# The strain along [010] under uniaxial stress at which TaNb2P3 (Cm) reaches the wanted mean nearest-neighbour distance

For TaNb2P3 (Cm), we want a mean nearest-neighbour distance of 2.4757 Å (within 0.0008 Å) and ask which strain along [010] under uniaxial stress gives it. Calculations with MACE-MPA-0+D3(BJ) in MACE 0.3.16 were used to find out. The runs were limited to -4.5, -3, -1.5 and 0 %, so no other settings were available to us.

The first run, at 0 %, gives 2.4864 Å.

Since stretching a crystal usually moves its atoms apart and our value was too high, it made sense to try -3 % next. That run gave 2.4754 Å. This is close enough to 2.4757 Å, and we are done after two runs.